The aim is to find, among 8 crystals that contain phosphorus, one with a minimum optical phonon frequency of 55.82 cm⁻¹, within 3.00 cm⁻¹. Candidates are calculated one by one with PET-OMat-S in UPET 0.3.1. From earlier calculations, the candidates have the following mean nearest-neighbour distances:

```
candidate         mean nearest-neighbour distance (Å)
BaLa3P3S (P-6m2)                                 2.95
B3SbP2 (P3m1)                                    2.00
InAuP2 (P-4m2)                                   2.46
Al3PN2 (Imm2)                                    1.99
MnRuP2 (P2_1/m)                                  2.30
Al3Ga2AsP4 (R3m)                                 2.39
Mg4P2Se (P4/mmm)                                 2.63
In6Sb5P (P-4m2)                                  2.81
```

For crystals that contain phosphorus, earlier results show mean nearest-neighbour distance and minimum optical phonon frequency mostly moving in opposite directions. A larger mean nearest-neighbour distance therefore points to a lower minimum optical phonon frequency.

The first candidate is MnRuP2, with a minimum optical phonon frequency of 119.65 cm⁻¹.

Above the target. Next is Mg4P2Se, whose mean nearest-neighbour distance is larger at 2.63 Å, giving 52.97 cm⁻¹.

This crystal is the one sought, and the search ends.